**Finding the thickness of a film with (11-20) faces that gives K4ZnP2 (R-3m) a chosen mean nearest-neighbour distance**

For K4ZnP2 (R-3m), we search for the thickness of a film with (11-20) faces that gives a mean nearest-neighbour distance of 2.7831 Å within 0.0010 Å. The calculations use PBE in GPAW. Only the settings 5.7, 8.5, 11.3 and 14.1 Å are open to calculation.

Our first run uses 14.1 Å and returns 2.7971 Å. A first result above the target at the outermost setting leaves only one direction open. The search therefore turns to 8.5 Å and finds 2.7789 Å. With the target between the values at 8.5 Å and 14.1 Å, we choose 11.3 Å in between and get 2.7837 Å. With this value inside the tolerance, no further run is needed.

The table below lists every run described above in the order in which it was made.

| thickness (Å) | mean nearest-neighbour distance (Å) |
|---|---|
| 14.1 | 2.7971 |
| 8.5 | 2.7789 |
| 11.3 | 2.7837 |